The question in this section is which of 10 crystals of four elements has a minimum direct gap of 3.7 eV, to within 0.2 eV. The minimum direct gap was calculated one candidate at a time with PBE0 in VASP. The geometries come from an earlier relaxation with PBE.

The mean atomic mass of each candidate is already known and is listed in the table below.

| candidate | structure | mean atomic mass (u) |
|---|---|---|
| Ti2SnPb3O9 | P4/mmm | 65.3 |
| LiNbZnO4 | P4_322 | 32.7 |
| AlInB2N4 | Pm | 27.4 |
| GaInAsP | P3m1 | 72.6 |
| Ba2ZrTiO6 | Pmm2 | 51.0 |
| Ba2ZrTiO6 | Fm-3m | 51.0 |
| ZrHfTi2O8 | Cmm2 | 41.1 |
| CdSi2GeO7 | C2 | 32.1 |
| TiSnPb2O6 | P4mm | 67.7 |
| AlGaInAs3 | P3m1 | 72.7 |

For crystals of four elements, earlier results suggest that a higher mean atomic mass usually goes with a smaller minimum direct gap. This trend helped to decide which candidate to try next.

For the first candidate, GaInAsP, the minimum direct gap is 1.0 eV. The value is below the target, so the next candidate has a lower mean atomic mass. This is ZrHfTi2O8 (41.1 u), which gives 4.7 eV. The value is above the target, so the next candidate has a higher mean atomic mass. This is Ba2ZrTiO6 (Pmm2) (51.0 u), which gives 4.5 eV. Since the result is too high, I moved to Ti2SnPb3O9, whose mean atomic mass is higher at 65.3 u, and this gives 3.7 eV. As this falls within the tolerance, this crystal is the one sought, and no further crystals were examined.